Screening crystals of space group I-4m2 by effective hole mass

Target: an effective hole mass of 0.44 mₑ, within 0.10 mₑ. Candidates: 10 crystals of space group I-4m2. I calculate them one by one with r2SCAN, in VASP. Earlier calculations give the band gap of each candidate:

| candidate | band gap (eV) |
|---|---|
| Sc2AsPO8 | 4.9 |
| SiGeSn2O8 | 2.5 |
| Sc2SnTe4 | 0.5 |
| SiGe2 | 0.7 |
| Sc3Ti2N3O4 | 0.8 |
| Si7Ge3 | 0.6 |
| GaB2SbAs2 | 0.4 |
| Cd4HgSe5 | 0.6 |
| CaMgHN | 1.8 |
| Si5Sn | 0.5 |

Among crystals of space group I-4m2, a larger band gap has mostly gone with a larger effective hole mass in earlier results. This guides my choice.

I start with Si7Ge3. Its effective hole mass comes out at 0.19 mₑ. Too low a result was obtained, and the next candidate, Sc3Ti2N3O4, was picked for its larger band gap of 0.8 eV. Its result is 0.42 mₑ. So this is the one, and I stop here.